# A target mean nearest-neighbour distance among crystals of space group P-4m2 that contain tungsten

We look for a mean nearest-neighbour distance of 2.555 Å, within 0.020 Å, among 10 crystals of space group P-4m2 that contain tungsten. The candidates are calculated one after the other with PBEsol, run in VASP. The mean atomic mass is already known for every candidate. It is listed below.

| candidate | mean atomic mass (u) |
|---|---|
| FeCo3Cu3W | 75.89 |
| Co3Ni3PtW | 91.47 |
| Zr2HfWO8 | 56.06 |
| NbGa2W5 | 143.94 |
| HfWSi4Sn2O16 | 40.34 |
| TiWO4 | 49.28 |
| TiW7 | 166.84 |
| ZrHf2WO8 | 63.34 |
| WSiGe2 | 89.30 |
| NbW7 | 172.47 |

Earlier results for crystals of space group P-4m2 that contain tungsten show that those with a higher mean atomic mass mostly have a larger mean nearest-neighbour distance. We use this to guide the choice.

Our first calculation is for HfWSi4Sn2O16. The mean nearest-neighbour distance is 1.715 Å. We are below the target, so the next crystal should have a higher mean atomic mass. NbW7 fits, with 172.47 u, and gives 2.597 Å. From the last two points, a straight line gives a mean atomic mass of about 166.18 u for the target. We pick TiW7, whose mean atomic mass of 166.84 u is nearest, and obtain 2.584 Å. The value is above the target. We therefore choose NbGa2W5, which has a lower mean atomic mass of 143.94 u, and obtain 2.556 Å. That value is near enough to the target, and we stop here with this crystal.